Among 9 chlorine-doped crystals, we look for one whose change in volume per atom is 2.13 %, allowing 0.20 %. Each candidate's change in volume per atom is calculated in turn using PBEsol in VASP 6.6.1. From earlier calculations, the distance to the site's neighbours of each candidate is already known, and the values are listed below.

```
candidate    crystal structure                                                               defect  mean distance to neighbours (Å)
Ag5Pb2O6                 P-31m                                           Cl-doped, cell of 26 atoms                            2.722
MgZnS2                   P-4m2  Cl-doped, +1.5% biaxial strain in the (001) plane, cell of 32 atoms                            2.625
MgZn3S4                     Pm                                           Cl-doped, cell of 32 atoms                            2.572
Cs3TaO8                  I-42m                                           Cl-doped, cell of 24 atoms                            2.438
Zn2SeS                     R3m                                           Cl-doped, cell of 32 atoms                            2.554
Mg2Zn4Te3S3               P3m1                                           Cl-doped, cell of 36 atoms                            2.663
ZrSiS                   P4/nmm                                           Cl-doped, cell of 24 atoms                            2.728
GaSb               zinc blende                                           Cl-doped, cell of 32 atoms                            2.706
NbN                  NiAs type                                           Cl-doped, cell of 36 atoms                            2.350
```

For chlorine-doped crystals, earlier results indicate that the distance to the site's neighbours and the change in volume per atom mostly move in opposite directions, with a larger distance to the site's neighbours going with a smaller change in volume per atom. We let this guide the search. Cl-doped ZrSiS is calculated first, and its change in volume per atom is 0.51 %. The result is too low, so we pick Cl-doped MgZnS2, which has a smaller distance to the site's neighbours of 2.625 Å. Its calculation gives 1.44 %. The linear estimate from the last two results is a distance to the site's neighbours of roughly 2.549 Å. Among those left, Cl-doped Zn2SeS, at 2.554 Å, is nearest, and its calculation gives 2.19 %. That is the answer: Cl-doped Zn2SeS, with a value of 2.19 %, meets the target of 2.13 %, found after three runs.